Here we search for the pressure that gives Nb3RuCN2 (I4mm) a lattice parameter a of 4.374 Å, with a tolerance of 0.001 Å, by running r2SCAN calculations in VASP. Runs are available at 0, 2, 4 and 6 GPa and at no other settings.

To begin, we try 0 GPa. The result is 4.385 Å. A value that is too high can be corrected with some basic physics: pressure usually shortens the lattice parameters. So we move to 4 GPa. This gives 4.364 Å. The straight line through our last two points crosses the target near 2.1 GPa. Running at 2 GPa, the closest setting, gives 4.374 Å. This lies within the tolerance, so we are done.